Tuning the mean nearest-neighbour distance of LiO (P6_3/mmc) by shear strain between [0001] and [11-20]

This search varies the shear strain between [0001] and [11-20] for LiO (P6_3/mmc). The target is a mean nearest-neighbour distance of 1.799 Å, give or take 0.001 Å. The calculations use SevenNet-l3i5 in SevenNet 0.13.0. Runs are possible only at 0, +1.5, +3 and +4.5 %.

First run: at 0 %, the value is 1.816 Å. The first run at an extreme setting gave a value that was too high. This leaves settings on one side only. We therefore try +1.5 %. The result is 1.810 Å. Drawing a straight line through the last two results gives about +4.3 %. The nearest setting we can use is +4.5 %. There the value is 1.800 Å. This falls within the tolerance of the target value, 1.799 Å. The search ends after three runs.